Among 11 crystals that contain zirconium, a crystal with a minimum optical phonon frequency of 117.6 cm⁻¹, within 6.0 cm⁻¹, is sought. Candidates are calculated one after another with PBEsol, using VASP. The following table gives, for each candidate, the bulk modulus taken from earlier calculations.

| candidate | structure | bulk modulus (GPa) |
|---|---|---|
| Ba2ZrPbO6 | P4/mmm | 141.66 |
| ZrSi4GeN8 | F-43m | 259.11 |
| ZrO2 | P4_2/mnm | 210.63 |
| Zr2SiN3 | P-3m1 | 245.10 |
| Zr2CO | R-3m | 216.49 |
| ZrTi2CN2 | I4/mmm | 265.56 |
| YZrHf2 | Pmm2 | 85.94 |
| ZrAl6W | P4/mmm | 128.43 |
| ZrSiO4 | I4_1/a | 243.54 |
| ZrCoSb | half-Heusler | 149.79 |
| CaZr2PbO6 | Amm2 | 121.82 |

Earlier results for crystals that contain zirconium show that those with a higher bulk modulus mostly have a higher minimum optical phonon frequency. This guides the choice of candidates.

For ZrSi4GeN8, the first candidate, the result is 216.7 cm⁻¹. This is above the target, so a crystal with a lower bulk modulus is taken next. The choice is ZrCoSb, whose bulk modulus is 149.79 GPa, and it gives 207.9 cm⁻¹. The result lies above the target. Moving to a lower bulk modulus, the next candidate is CaZr2PbO6 (121.82 GPa), which gives 41.9 cm⁻¹. On a linear estimate from the last two results, the target corresponds to a bulk modulus of about 134.57 GPa. The nearest remaining candidate is ZrAl6W, with 128.43 GPa. It gives 121.0 cm⁻¹. The result matches the target of 117.6 cm⁻¹ within the tolerance, so this crystal is the one sought, found after four runs.